Out of 12 crystals of four elements, which has an extinction coefficient at 589 nm of 1.7, within 0.1? I computed candidates one after another with PBEsol in GPAW 26.7.0. Previous calculations provide the band gap for each candidate, listed below.

<table>
<tr><th>candidate</th><th>structure</th><th>band gap (eV)</th></tr>
<tr><td>ZnIn2SnSb4</td><td>Pmm2</td><td>0.00</td></tr>
<tr><td>Lu2NbVO8</td><td>C2</td><td>2.59</td></tr>
<tr><td>Sc2CuAgS4</td><td>I-4</td><td>1.29</td></tr>
<tr><td>ScAl2Ag3O6</td><td>C2/m</td><td>1.66</td></tr>
<tr><td>AlGa2Ag3S6</td><td>P31m</td><td>0.94</td></tr>
<tr><td>LuY2AlN</td><td>P4/mmm</td><td>0.00</td></tr>
<tr><td>Ca6SiSnO2</td><td>P4/mmm</td><td>0.00</td></tr>
<tr><td>ZnCu2GeS4</td><td>I-42m</td><td>0.39</td></tr>
<tr><td>CdCu2GeSe4</td><td>I-42m</td><td>0.00</td></tr>
<tr><td>Cu2HgGeS4</td><td>I-42m</td><td>0.00</td></tr>
<tr><td>Ba2TaBiO6</td><td>C2/m</td><td>2.33</td></tr>
<tr><td>ZnCdW2Se8</td><td>P2</td><td>0.00</td></tr>
</table>

Earlier results for crystals of four elements show that a larger band gap mostly goes with a lower extinction coefficient at 589 nm, which guides the choice here.

Starting with Ba2TaBiO6: 0.0.

Fell short. Next, AlGa2Ag3S6, whose band gap is smaller at 0.94 eV, gives 0.6.

Too low. A smaller band gap should help, so the next candidate is ZnIn2SnSb4, with a band gap of 0.00 eV. It gives 1.7.

It matches 1.7, which ends the search after three runs.